Among 12 crystals with the hcp structure, a crystal with a bulk modulus of 82 GPa is sought, with a tolerance of 10 GPa. Each candidate is calculated in turn, using PET-OMat-S in UPET. Earlier calculations give the mean nearest-neighbour distance of every candidate. These values are collected in the table below.

| candidate | mean nearest-neighbour distance (Å) |
|---|---|
| Ti | 2.8786 |
| Y | 3.5373 |
| Rb | 5.0466 |
| Pt | 2.7927 |
| Tl | 3.4838 |
| Co | 2.4684 |
| Os | 2.6978 |
| Ir | 2.7316 |
| Hf | 3.1316 |
| Fe | 2.4069 |
| Ru | 2.6589 |
| Mg | 3.1693 |

For crystals with the hcp structure, earlier results link mean nearest-neighbour distance and bulk modulus. Those with a larger mean nearest-neighbour distance mostly have a lower bulk modulus. This relation guides the choice.

1. The first candidate, Ti, gives 108 GPa.
2. Since the result lies above the target, a crystal with a larger mean nearest-neighbour distance is taken next: Mg, at 3.1693 Å, which gives 31 GPa.
3. A straight line through the last two points indicates a mean nearest-neighbour distance of about 2.9768 Å, and Hf, whose mean nearest-neighbour distance of 3.1316 Å is the nearest among the rest, returns 106 GPa.

The three runs did not yield a crystal that meets the target of 82 GPa. On the basis of the results and the search rule, such a crystal would have a mean nearest-neighbour distance between 3.1316 Å and 3.1693 Å. There is no remaining candidate in that range. The closest value obtained was 106 GPa, for Hf.